Screening crystals that contain potassium for a chosen effective hole mass

Which of 10 crystals that contain potassium reaches an effective hole mass of 2.000 mₑ, within 0.060 mₑ? Each candidate is calculated in turn with r2SCAN in GPAW 26.7.0. For each candidate the band gap is known from earlier calculations and appears in the following table.

\begin{tabular}{lrr}
\hline
candidate & structure & band gap (eV) \\
\hline
KScHf2O6 & Amm2 & 3.9 \\
K2SnAs2 & Ibam & 1.3 \\
KAlSiO4 & P6\_3 & 5.3 \\
KHgS & C2/m & 1.3 \\
KN3 & P4/mmm & 4.1 \\
K2SeBr3Cl3 & R3m & 2.2 \\
Cs3KAu4 & Im-3m & 0.5 \\
RbKTe3 & Cmc2\_1 & 0.8 \\
KCa4AsO3 & P-6m2 & 1.6 \\
CsKH2F4 & I422 & 7.3 \\
\hline
\end{tabular}

In crystals that contain potassium, as earlier results show, the effective hole mass mostly rises with the band gap, being larger where the band gap is larger, and the choice follows this.

For KScHf2O6, the first candidate, the effective hole mass comes out as 1.766 mₑ.

Since the result is too low, KN3 is taken next, with its larger band gap of 4.1 eV. It gives 2.039 mₑ.

This crystal is therefore the one sought, found after two runs.